The question here is which of 10 crystals of space group P4/mmm that contain oxygen has an elastic constant C11 of 304.9 GPa, within 5.0 GPa, with the elastic constant C11 calculated for one candidate at a time at the MACE-MPA-0 level in MACE.

The formation energy of each candidate is known from earlier calculations and is listed in the following table.

```
candidate	formation energy (eV/atom)
Mg2ZnCdO4	-1.96
Ba4ScTa2SbO12	-2.94
Ba2NbGaO6	-2.71
LiGaO2	-1.94
LiAgO	-1.03
RbLaGe2O6	-2.20
La2Ti2SeO5	-2.89
LuYAl2O6	-3.32
LaMgNO	-1.80
Ba2TaNbO6	-2.96
```

The choice of candidates was guided by earlier results for crystals of space group P4/mmm that contain oxygen, in which a higher formation energy is mostly accompanied by a lower elastic constant C11.

The first calculation, for Mg2ZnCdO4, returns 221.7 GPa.

Too low a result leads next to La2Ti2SeO5, whose formation energy of −2.89 eV/atom is lower, and the calculation gives 266.1 GPa.

Since the target is undershot, the next candidate is Ba2TaNbO6, whose formation energy is lower at −2.96 eV/atom, and it returns 297.3 GPa.

As the result falls short of the target, the search turns to a crystal with a lower formation energy, namely LuYAl2O6 (−3.32 eV/atom), and obtains 365.7 GPa.

In this case the search was unsuccessful. Its guiding rule and the data gathered indicate that the wanted crystal would have a formation energy between −3.32 eV/atom and −2.96 eV/atom. Because no untested candidate lies within that interval, the search stopped at this point, with Ba2TaNbO6's value of 297.3 GPa as the nearest result.